The task is to find the strain along [001] under uniaxial stress that brings the transverse strain of IrWO6 (P4/mmm) to −0.16 %, within 0.02 %, with PBEsol calculations in VASP. Calculations are available only at -2.4, -1.2, +1.2 and +2.4 %.

A first calculation at −1.2 % gives 0.10 %. It is known that a crystal that is stretched in one direction usually shrinks across it. As the current value is too high, the next run uses +2.4 % and gives −0.17 %. The search thus ends after two runs, the target of −0.16 % being met within the tolerance. Interpolation between the runs puts exactly −0.16 % at about +2.27 %.